Selecting one of the crystals of space group C2/m by its volume per atom

The search looks among 14 crystals of space group C2/m for one with a volume per atom of 115.1 Å³, to within 0.8 Å³. Candidates are calculated one after the other with PBE in VASP.

The mean atomic mass of each candidate is already known and is listed below:

```
candidate	mean atomic mass (u)
Sb5S2	96
Cs	133
NaH3	7
Si4S	29
Fe	56
SiB5	14
Hf2NbO2	96
Y2Si3O	46
Ga2S	57
VAl4N5	23
TaAlO4	45
Ge3P4	49
In2Ge2O7	44
SrAg2B2	65
```

For crystals of space group C2/m, earlier results suggest that the volume per atom is mostly larger where the mean atomic mass is higher. The choice of candidates follows this trend.

1. First, Ga2S is calculated. Its volume per atom is 20.2 Å³.
2. The result is below the target. The next candidate, Cs, has a higher mean atomic mass of 133 u and gives 115.6 Å³.

This crystal is the one that was looked for, so the search ends after two runs.